### Selection of crystals that contain arsenic by minimum optical phonon frequency

Which of 12 crystals that contain arsenic has a minimum optical phonon frequency of 66.03 cm⁻¹, within 1.00 cm⁻¹? The minimum optical phonon frequency is calculated for one candidate at a time with revPBE+D3(BJ) in CP2K. The volumes per atom of the candidates come from earlier calculations. They are as follows.

```json
[
  {"candidate": "Al3As2P (P3m1)", "volume per atom (Å³)": 21.33},
  {"candidate": "In2AsN (P-4m2)", "volume per atom (Å³)": 21.46},
  {"candidate": "SiPbAs2 (R3m)", "volume per atom (Å³)": 27.32},
  {"candidate": "Al3In2As3P2 (Imm2)", "volume per atom (Å³)": 23.37},
  {"candidate": "GePbAs2 (R3m)", "volume per atom (Å³)": 29.08},
  {"candidate": "As2Se3 (C2/m)", "volume per atom (Å³)": 22.04},
  {"candidate": "Al3As2P (Imm2)", "volume per atom (Å³)": 21.38},
  {"candidate": "As2Te3 (C2/m)", "volume per atom (Å³)": 26.85},
  {"candidate": "AlInBiAs (Pm)", "volume per atom (Å³)": 29.40},
  {"candidate": "AlInSbAs (Pm)", "volume per atom (Å³)": 28.08},
  {"candidate": "SnPbAsP (R3m)", "volume per atom (Å³)": 32.21},
  {"candidate": "As2Te2S (R3m)", "volume per atom (Å³)": 23.50}
]
```

Earlier data on crystals that contain arsenic link the volume per atom to the minimum optical phonon frequency. A larger volume per atom there mostly means a lower minimum optical phonon frequency. This directs the search.

1. The first run is for As2Te3. Its minimum optical phonon frequency is 49.27 cm⁻¹.
2. The value falls short. Moving to a smaller volume per atom, the next candidate is As2Te2S (23.50 Å³). It gives 16.21 cm⁻¹.
3. The run for As2Te2S went the wrong way. The volume per atom evidently does not settle the outcome by itself. Since the value is too low, a smaller volume per atom is needed. Al3As2P (P3m1) has 21.33 Å³ and gives 66.50 cm⁻¹.

That is close enough to 66.03 cm⁻¹. This crystal is the one looked for.